The aim is to find the pressure at which PbSe (rock salt) has a mean nearest-neighbour distance of 3.042 Å, within 0.001 Å. The runs were made with PBEsol in VASP 6.6.1. Calculations can be run only at the settings 0, 0.5, 1 and 1.5 GPa, so the answer has to be taken from among these values.

The search starts at 0 GPa, with a result of 3.051 Å.
Here the value is too high, and pressure usually brings the atoms closer together. This points to 0.5 GPa as the next setting, which yields 3.042 Å.
The target, 3.042 Å, is reached within the tolerance, so the search ends.